## Which of the films with (11-20) faces has the wanted electron affinity

This search goes through 10 films with (11-20) faces to find one with an electron affinity of 2.73 eV, within 0.09 eV. Candidates are calculated one by one with HISS, using the unnamed plane-wave code. The crystal structures were relaxed beforehand with a different method, HSE06.

From earlier calculations, the band gap of every candidate is already known:

```
candidate	crystal structure	film	band gap (eV)
ZnSe(11-20)	R3m	4.0 Å	3.9
ZnTe(11-20)	P6_422	7.1 Å	1.5
MgZn2P2(11-20)	P-3m1	7.8 Å	1.9
MgTiO3(11-20)	R3c	5.1 Å	5.8
RbGaSbH(11-20)	P3m1	8.7 Å	2.2
La2MgHfO6(11-20)	R-3	8.6 Å	5.6
In4AsP3(11-20)	P3m1	10.5 Å	2.1
Y2ZnNiO6(11-20)	R-3	8.1 Å	2.5
SrTa2O6(11-20)	P-31m	10.6 Å	6.7
ZrZnN2(11-20)	P3m1	9.8 Å	3.7
```

To decide which candidate to try, we use what is known about films with (11-20) faces. Earlier results show that those with a larger band gap mostly have a smaller electron affinity.

Starting with Y2ZnNiO6(11-20), we obtain 5.43 eV.

The value exceeds the target, so a crystal with a larger band gap comes next. For SrTa2O6(11-20), with 6.7 eV, the result is 2.71 eV.

The result lies within the tolerance around the target, which makes this crystal the answer to the search.